### Setting share of Al replaced by Ga to reach a given lattice parameter b in Y3Al3In2N8 (Cm)

Target: lattice parameter b of Y3Al3In2N8 (Cm) at 3.2154 Å ± 0.0020 Å. Variable: share of Al replaced by Ga. Method PBEsol, program VASP. Runs are available only at 0, 33.3, 66.7 and 100 %.

The first calculation, at 66.7 %, gives 3.2327 Å. Too high. One run does not show the direction, so a second run at 0 %: 3.2042 Å. A line through the last two results gives about 26 %. Nearest setting is 33.3 %, result 3.2142 Å. That meets the tolerance. No further runs needed.